The goal is a minimum direct gap of 1.384 eV for TiSiC2 (R3m), within 0.004 eV. We vary the biaxial strain in the (0001) plane and calculate each setting with PBEsol in GPAW. We can run the calculations only at -1.5, -0.75, 0, +0.75 and +1.5 %.

We begin with +1.5 %, which gives 1.405 eV.
We begin at the edge of the range and get a value that is too high. This leaves one direction open, so we continue with +0.75 % and obtain 1.384 eV.
This meets the target of 1.384 eV within the tolerance, which ends the search after two runs.